We want to know at which pressure the density of RbI (rock salt) comes to 4.2 g/cm³, allowing 0.1 g/cm³ either way. PET-OMAD-S calculations in UPET 0.3.1 will tell us. Keep in mind that runs exist for 0, 1, 2 and 4 GPa only.

We start at 0 GPa and get 3.6 g/cm³.

So far the value is too low. Since pressure raises the density, the next run uses 2 GPa, which gives 4.2 g/cm³. This is within the tolerance, so the search ends here.